### A search through crystals of space group P-6m2 for a specific refractive index

The question is which of 12 crystals of space group P-6m2 has a refractive index of 2.24, within 0.05. The refractive index is calculated with PBEsol in VASP, one candidate at a time.

The band gap of every candidate is available from previous calculations, listed below.

```
candidate    band gap (eV)
ScGaIn2O6            1.832
Mg4Se3S              2.174
Cs2Mg2I3Br3          3.485
Sc5AlN6              0.676
SnSiO4               2.766
Sc3GaN4              1.257
NaSrCO3F             3.553
Li2Be2SbAs           0.802
Al2CuAgO4            1.217
KCaCO3F              4.385
Y2AlGaO6             2.945
BaSrO2               2.678
```

What helps in picking candidates is that, for crystals of space group P-6m2, earlier results mostly pair a larger band gap with a lower refractive index.

I started with Al2CuAgO4, which gives 2.41.

To bring the value down, the next candidate needs a larger band gap. That is Sc3GaN4, with 1.257 eV, which gives 2.76.

That goes against the rule of thumb: Sc3GaN4 is further from the target, so the band gap alone doesn't decide it. To bring the value down, the next candidate needs a larger band gap. That is Mg4Se3S, with 2.174 eV, which gives 2.24.

So this crystal is the one, found after three runs.